Choice of share of Co replaced by Cu to reach a specified mean nearest-neighbour distance for Co2NiRh (Pmm2)

For Co2NiRh (Pmm2), the share of Co replaced by Cu is sought at which the mean nearest-neighbour distance equals 2.516 Å within 0.002 Å. The search uses PET-OMat-S as implemented in UPET. The set of permitted settings is limited to 0, 25, 50, 75 and 100 %, and any run must use one of these.

The search begins at 100 %, where the value is 2.550 Å.

The first run was made at one end of the range of settings, and its value came out too high. Only settings on one side of it therefore remain, so 75 % was run next, giving 2.544 Å.

The change was in the right direction but too small. A run further along, at 50 %, gives 2.535 Å.

The last step went the right way but not far enough, so the next run is at 25 %, further on. It gives 2.530 Å.

Still short of the target, though heading the right way, so the next run goes on to 0 %. The result is 2.517 Å.

The result is within tolerance, which concludes the search.

The following table sets out all of the runs above, in the order in which they were performed.

```
share replaced (%)  mean nearest-neighbour distance (Å)
100                                               2.550
75                                                2.544
50                                                2.535
25                                                2.530
0                                                 2.517
```